Finding a crystal with a wanted band gap among crystals of space group P6_3mc

This part looks for a crystal among 8 crystals of space group P6_3mc whose band gap is 3.261 eV, with a tolerance of 0.090 eV. Candidates are calculated one after the other with HSE06, using VASP 6.6.1. The table below lists the volume per atom of each candidate, taken from earlier calculations.

```
candidate	volume per atom (Å³)
SiSn	27.012
GeC	11.825
CaInAsO	21.422
CuCSN	17.905
CaAlAsO	18.669
SiGe	21.299
TiSiO4	20.310
CaGaAsO	19.046
```

Among crystals of space group P6_3mc, the band gap has mostly been found to decrease as the volume per atom becomes larger in earlier results, so this helped decide which candidate to try next. The first candidate is SiGe, and its band gap comes out as 1.201 eV. Since the result is below the target, a crystal with a smaller volume per atom is chosen next. This is CuCSN, whose volume per atom is 17.905 Å³, and it gives 3.493 eV. A linear estimate points to a volume per atom of about 18.249 Å³. Among the remaining crystals, CaAlAsO is closest (18.669 Å³). For it, 2.882 eV is found. Taking the results so far together with the rule that guided the search, the crystal we were looking for should have a volume per atom between 17.905 Å³ and 18.669 Å³. None of the remaining candidates falls in that range, so the search ends here without a match. The closest result was that of CuCSN, at 3.493 eV.